# Effective hole mass as a selection criterion for crystals that contain gallium

Calculations with PBEsol in VASP 6.6.1 are carried out on 15 crystals that contain gallium, one at a time, to find one with an effective hole mass of 1.265 mₑ, within 0.050 mₑ. The band gap of each candidate is known from earlier calculations and is listed below.

```
candidate,structure,band gap (eV)
BaHfGa2O6,I-42m,2.6
AlGaSe3,Pmn2_1,0.5
Y3ScGa2N6,Cm,1.7
Al3GaS6,R3,1.8
GaAlP2,Pmc2_1,1.3
Al2Ga5As6P,R3m,0.8
GaCu2BS4,I-4,1.8
Y3AlGa2In2N8,Cm,1.3
GaIn2P3,P3m1,0.5
Ga4Te3Se2S,P1,1.0
Y2Al3GaN6,P1,2.2
YGaO3,R-3c,4.1
Ga6Sb2AsP3,P1,0.5
Al2GaP2N,Cm,0.4
AlGaIn4P6,P1,1.0
```

In earlier results for crystals that contain gallium, those with a larger band gap have mostly shown a larger effective hole mass. The search makes use of this relation when selecting candidates.

Starting with Y3AlGa2In2N8, the result obtained is 1.123 mₑ. This is too low, so a crystal with a larger band gap is chosen next: Y3ScGa2N6, with a band gap of 1.7 eV. It gives 1.126 mₑ. The value lies below the target. The search therefore moves to Y2Al3GaN6, whose band gap of 2.2 eV is larger, and obtains 1.254 mₑ. The value agrees with the target of 1.265 mₑ within the tolerance, so this crystal is the one being looked for.